Target: a density of 3.88 g/cm³, within 0.30 g/cm³. Candidates: 16 crystals that contain germanium. Method: PW91 in VASP 6.6.1, one candidate at a time. The table lists the mean atomic mass of each candidate. These values are already known.

```
candidate	structure	mean atomic mass (u)
HfPtGe	half-Heusler	148.73
Si3GeSn2	Cm	65.72
Si3Ge2C	P3m1	40.25
Si2GeSn	Fmm2	61.88
CdAuGe8	Cmmm	89.04
ZrHfSiGeO8	Pmmm	41.54
HfTi3Si2Ge2	Pm	65.44
W2MoGe6	C222	99.93
TaGe2	P6_222	108.74
Si3Ge3Sn2	Cm	67.45
SiGe3Sn4	Cm	90.10
SiGe3	R3m	61.49
LaAlGe	P4/nmm	79.51
Ge3Sn4C	P-43m	88.09
Si3Ge9Sn4	P3m1	75.80
Ti2SiGe	Pmma	49.11
```

Among crystals that contain germanium, a higher mean atomic mass mostly goes with a higher density. Earlier results show this, and the search uses it.

1. Candidate 1 is Si3GeSn2, with a result of 4.21 g/cm³.
2. Above the target, so we move to a lower mean atomic mass. Si2GeSn has 61.88 u and gives 3.91 g/cm³.

This is the one that was looked for. The search stops after two runs.